Which of 12 crystals that contain yttrium has a density of 6.22 g/cm³, within a tolerance of 0.09 g/cm³? To answer this, the density is computed for each candidate in turn with PBE in SIESTA.

The table below gives the mean atomic mass, known in advance, for every candidate.

```
candidate      structure  mean atomic mass (u)
YAl2Ga2N5             Cm                    35
YCoO3               Pnma                    39
YGaN2              P-4m2                    47
Y2Sc2AlN5           C2/m                    36
Y2Sc3InAs6            Cm                    73
Y3AlF12            Im-3m                    33
YAlGaN3               Cm                    38
YSc2InN4          I4/mmm                    44
YNiSb       half-Heusler                    90
LaYSc2O6          P4/mmm                    41
YSc2In2N5           Imm2                    48
YZn5              P6/mmm                    69
```

Prior results for crystals that contain yttrium suggest that the density is mostly higher where the mean atomic mass is higher, and the search makes use of this relation.

The initial candidate, YZn5, gives a value of 6.83 g/cm³.

Since the value exceeds the target, the search turns to a crystal with a lower mean atomic mass, namely YGaN2 (47 u). The result is 5.12 g/cm³.

Since the value falls short of the target, the search turns to a crystal with a higher mean atomic mass, namely YSc2In2N5 (48 u). The result is 6.16 g/cm³.

This crystal is therefore the one sought, and the search concludes.